Our goal is a density of 5.9 g/cm³, within 0.1 g/cm³, among 13 crystals that contain gallium. We run rVV10 in the unnamed plane-wave code on one candidate at a time.

For every candidate, the mean atomic mass is known beforehand and listed here.

```json
[
  {"candidate": "Ga2S5", "structure": "C2/m", "mean atomic mass (u)": 43},
  {"candidate": "Ga2PI", "structure": "P3m1", "mean atomic mass (u)": 74},
  {"candidate": "Ga2SeS4", "structure": "C2/m", "mean atomic mass (u)": 50},
  {"candidate": "GaTlSeS", "structure": "P-6m2", "mean atomic mass (u)": 96},
  {"candidate": "Ga2GeSb2Se7", "structure": "P3m1", "mean atomic mass (u)": 84},
  {"candidate": "GaB2N3", "structure": "Fmm2", "mean atomic mass (u)": 22},
  {"candidate": "GaInSbN", "structure": "P3m1", "mean atomic mass (u)": 80},
  {"candidate": "Ga2InN3", "structure": "Fmm2", "mean atomic mass (u)": 49},
  {"candidate": "GaAsP2Se6", "structure": "R3", "mean atomic mass (u)": 68},
  {"candidate": "GaB5PN5", "structure": "P3m1", "mean atomic mass (u)": 19},
  {"candidate": "GaB2PN2", "structure": "Amm2", "mean atomic mass (u)": 25},
  {"candidate": "Ga4Se3S", "structure": "Cm", "mean atomic mass (u)": 68},
  {"candidate": "GaInS3", "structure": "Cmc2_1", "mean atomic mass (u)": 56}
]
```

Among crystals that contain gallium, a higher mean atomic mass mostly goes with a higher density, according to earlier results. That helps us decide which candidate to try.

The first candidate is Ga2InN3, and its density comes out as 5.5 g/cm³. The value is below the target, so we go to a higher mean atomic mass. GaInS3, with 56 u, gives 4.0 g/cm³. The result for GaInS3 breaks the rule of thumb, a reminder that the mean atomic mass is not the only factor. The search continues. We are below the target. The next crystal, GaTlSeS, has a higher mean atomic mass (96 u) and gives 5.9 g/cm³. This is the one we were looking for, found after three runs.